# Finding the strain along [0001] under uniaxial stress that gives YSc2N3 (P-3m1) the wanted volume per atom

For YSc2N3 (P-3m1), I'm looking for the strain along [0001] under uniaxial stress that gives a volume per atom of 12.17 Å³ ± 0.02 Å³, using PET-OMat-S+D3(BJ) in UPET. The runs are limited to the following settings: -2, -1, 0, +1 and +2 %.

At 0 % the result is 12.25 Å³. The value so far is too high. Since stretching a crystal usually gives it more volume, the next run goes to -1 %, which gives 12.18 Å³. That meets the target of 12.17 Å³ within the tolerance. The search is finished.